### A screen of films with (110) faces by ionisation energy

The aim is to find, among 12 films with (110) faces, a crystal whose ionisation energy is 4.391 eV to within 0.070 eV. Candidates were calculated one after another using LDA in CP2K. All calculations start from structures relaxed with PBEsol.

The band gap of each candidate is known from earlier calculations and is listed in the table below.

\begin{tabular}{lrrr}
\hline
candidate & crystal structure & film & band gap (eV) \\
\hline
CsBrF(110) & I4/mmm & 9.1 Å & 2.49 \\
KF(110) & rock salt & 15.0 Å & 4.86 \\
NaAgCl2(110) & P4/mmm & 5.5 Å & 1.48 \\
La2YCu3O6(110) & C2/m & 7.2 Å & 2.33 \\
Si(110) & Ia-3 & 9.3 Å, H-capped & 0.44 \\
Al2O3(110) & C2/m & 5.7 Å & 3.85 \\
SiGe(110) & zinc blende & 15.7 Å, H-capped & 0.87 \\
Sc3In2N5(110) & I4/mmm & 4.5 Å & 0.55 \\
Pb3SeS2(110) & I4/mmm & 6.0 Å & 1.28 \\
YAl2N3(110) & Cmc2\_1 & 15.0 Å & 2.17 \\
MgZn2O3(110) & – & 9 Å, Mg at the surface & 0.68 \\
Ge(110) & Ia-3 & 4.9 Å, H-capped & 1.43 \\
\hline
\end{tabular}

The selection is guided by earlier results for films with (110) faces: in these, a larger band gap mostly goes with a higher ionisation energy. The first candidate is KF(110), whose ionisation energy comes out as 5.905 eV. As the result exceeds the target, the search moves to a smaller band gap. The next candidate, CsBrF(110) (2.49 eV), yields 5.858 eV. To lower the result, a candidate with a smaller band gap is needed. Sc3In2N5(110), at 0.55 eV, gives 4.426 eV. This is the crystal that was looked for, and the search concludes after three runs.